Task: find the pressure at which SrCaHf2O6 (P4/mmm) has a band gap of 3.706 eV, give or take 0.005 eV. Each run uses PBE in VASP. Bear in mind that the runs are limited to 0, 3, 6 and 12 GPa.

At 12 GPa, the starting point, the value is 3.816 eV.

The first setting was the outermost one available. Its value was too high. So the remaining choices all lie on one side. We try 3 GPa next and obtain 3.738 eV.

A straight line through the last two runs reaches the target at about −0.7 GPa. The nearest setting available is 0 GPa. It gives 3.706 eV.

This meets the target of 3.706 eV. We stop here.

All of these runs are collected in the following table. They appear in the order they were carried out.

| pressure (GPa) | band gap (eV) |
|---|---|
| 12 | 3.816 |
| 3 | 3.738 |
| 0 | 3.706 |